### Adjusting pressure to reach a chosen band gap in Se2C (Pa-3)

Which pressure brings the band gap of Se2C (Pa-3) to 2.474 eV, within 0.020 eV? Calculations with MS-PBEl, done in VASP, settle this. The structures used here come from a relaxation with r2SCAN+rVV10. That step came first. The choice of setting is limited to 0, 0.5, 1, 1.5 and 2 GPa.

The first run, at 0 GPa, gives 2.595 eV. The first run used a setting at one end of the range. Its value was too high. Only settings on one side remain. The next run uses 1 GPa. It gives 2.376 eV. Drawing a straight line through the last two results points to about 0.55 GPa. The next run is at 0.5 GPa, the nearest possible. It gives 2.473 eV. This is within the tolerance. The search ends.